Worked solution: a target band gap among crystals that contain germanium

The task is to pick from 9 crystals that contain germanium one whose band gap is 3.23 eV, to within 0.10 eV. I run r2SCAN+D3(BJ) calculations in the unnamed plane-wave code for one candidate after another. For each candidate I already know the mean nearest-neighbour distance from earlier calculations:

```
candidate   structure  mean nearest-neighbour distance (Å)
GeS2           rutile                                2.330
Ga4GeSb2Te      I-42m                                2.523
Zn2SiGeP4         I-4                                2.283
ZnGeO3            R-3                                1.891
Mg2SiGeN4         I-4                                1.845
MgGeP2          I-42d                                2.374
GeS2             Ibam                                2.227
V3GeS8           Immm                                2.319
Zn2GeSnAs4        I-4                                2.458
```

I choose using a trend from earlier results for crystals that contain germanium: where the mean nearest-neighbour distance is larger, the band gap is mostly smaller. For Zn2SiGeP4, my first candidate, I obtain 1.38 eV. Too low. I move to a smaller mean nearest-neighbour distance and choose ZnGeO3 (1.891 Å), which gives 3.27 eV. With this I have found the crystal for the target of 3.23 eV after two runs.